I want to find the strain along [100] under uniaxial stress at which TaNbRu6 (P4/mmm) has a volume per atom of 14.593 Å³, within 0.006 Å³. For this, I run r2SCAN calculations in VASP. I can run the calculations only at the following settings: -1.5, -0.75, 0, +0.75 and +1.5 %.

At 0 %, the first calculation yields 14.558 Å³.

The last run left the value too low. Given that stretching a crystal usually gives it more volume, the next setting should be +1.5 %. With it I get 14.624 Å³.

A straight line through the last two runs reaches the target at about +0.80 %. The nearest available setting is +0.75 %, which gives 14.589 Å³.

This is close enough to 14.593 Å³, so no further run is needed.